The question addressed by these PBE calculations in Quantum ESPRESSO 7.5 is at which biaxial strain in the (0001) plane the minimum direct gap of W2MoO9 (P-3m1) equals 0.503 eV, within a tolerance of 0.005 eV. Only the settings 0, +1.2, +2.4 and +3.6 % were available for the runs.

We start at 0 %, where the calculation yields 0.558 eV. The opening run sat at one end of the available settings, and the value it produced was too high. The remaining candidates all lie on one side, so +1.2 % comes next. Its result is 0.536 eV. The result moved toward the target without reaching it, and we continue to +2.4 %, which yields 0.503 eV. This is within the tolerance of the target, so the search ends here.